### Search over biaxial strain in the (001) plane for a target volume per atom in NiIrSiGe (Pm)

We search for the biaxial strain in the (001) plane at which the volume per atom of NiIrSiGe (Pm) reaches 13.399 Å³ within 0.010 Å³, computing each run with PBEsol in VASP 6.6.1. Runs are possible only at -2.25, -1.5, -0.75 and 0 %, and the search therefore stays within this set.

We begin with a run at 0 %. It gives 13.678 Å³. The current value is too high. Since stretching a crystal usually gives it more volume, the search moves to -0.75 %, which gives 13.587 Å³. The last two runs define a line that meets the target at roughly -2.30 %. We take the nearest setting, -2.25 %, and get 13.403 Å³. That meets the tolerance, so no further run is needed.

The table that follows gives the complete list of runs, ordered as we perform them.

```
strain (%)  volume per atom (Å³)
0                         13.678
-0.75                     13.587
-2.25                     13.403
```